For Te (P3_121), the biaxial strain in the (0001) plane is sought that gives an in-plane stress of -0.247 GPa, with a tolerance of 0.020 GPa. All runs use PBE in GPAW. The protocol allows calculations at -1, -0.5, +0.5 and +1 % and at no intermediate or further settings.

Run 1, at +0.5 %, gives 0.123 GPa.

At this stage the result is too high, and more stretching needs more tensile stress. Setting -1 % is therefore run next. It gives -0.259 GPa. The result agrees with the target of -0.247 GPa to within the tolerance, so the search is complete after two runs.